Setting the volume per atom of Al4SbAs3 (P-43m) through adjustment of the share of Al replaced by Ga

This section determines, by MACE-MPA-0+D3(BJ) calculations in MACE 0.3.16, the share of Al replaced by Ga that brings the volume per atom of Al4SbAs3 (P-43m) to 23.992 Å³ with a tolerance of 0.010 Å³. Only the settings 0, 25, 50, 75 and 100 % are available for these runs.

Run one is made at 50 % and gives 24.129 Å³.
The value is too high. With only one point there is no indication of direction, so a second run follows at 75 %, giving 24.163 Å³.
Since the value moved further from the target, the next run goes the other way, to 25 %. The result is 24.073 Å³.
The change was in the right direction but too small. A run further along, at 0 %, gives 23.992 Å³.
This falls within tolerance, so the search is complete after four runs.